Finding the biaxial strain in the (001) plane that gives Ba2TiSnO6 (P4/mmm) a set band gap

Question: at which biaxial strain in the (001) plane does the band gap of Ba2TiSnO6 (P4/mmm) reach 2.278 eV, within 0.006 eV? Answered with r2SCAN calculations in VASP 6.6.1. Only the settings -1, 0, +1 and +2 % are open for runs.

At 0 % the calculation gives 2.248 eV. This is too low, but one point gives no direction. Trying +2 %, which gives 2.160 eV. The last two points put the target near −0.7 % on a straight line. Run at −1 %, the nearest available, gives 2.274 eV. This is within the tolerance, so the search ends.